**Adjusting share of Se replaced by S in ZrHf2Se6 (single layer) until the ionisation energy matches the target**

I am searching for the share of Se replaced by S that brings the ionisation energy of ZrHf2Se6 (single layer) to 6.85 eV, within 0.05 eV. Each run is an HSE06@PBE calculation in GPAW. All geometries come from an earlier relaxation with PBEsol. The settings open to me are 0, 33.3, 66.7, 83.3 and 100 %, and nothing else.

I started at 33.3 % and got 6.07 eV. Below target. One run is not enough to choose a direction, so next is 66.7 %, giving 6.35 eV. Right direction, not far enough. Next is 83.3 %, further on, which gives 6.55 eV. Closer, but not there yet. Going further in the same direction, 100 % gives 6.87 eV. This is within tolerance, so the search ends after four runs.